Setting the mean nearest-neighbour distance of Zn3CdO4 (Amm2) by biaxial strain in the (001) plane

The aim is to find the biaxial strain in the (001) plane at which Zn3CdO4 (Amm2) has a mean nearest-neighbour distance of 2.030 Å to within 0.001 Å, using PBE in ABINIT. The settings open to us are limited to 0, +1.5, +3 and +4.5 %.

At +1.5 % the result is 2.024 Å.

Stretching a crystal usually moves its atoms apart, as is well established. With the value too low, the search moves to +4.5 % and obtains 2.030 Å.

This is close enough to 2.030 Å, and the search ends after two runs.